The aim is to find the share of P replaced by N that brings the formation energy of In4AsP3 (P-43m) to -0.2020 eV/atom within 0.0200 eV/atom, using PBEsol calculations performed in GPAW 26.7.0. The available runs are restricted to the settings 0, 33.3, 66.7 and 100 %.

The search starts at 66.7 %, where the result is 0.0684 eV/atom.

This is above the target, and a single run does not show in which direction to move. A second run is therefore made at 33.3 %. It gives -0.0521 eV/atom.

Since the last step did not go far enough, the setting is advanced to 0 %, which yields -0.2150 eV/atom.

With this result the target of -0.2020 eV/atom is met within the tolerance, and the search ends.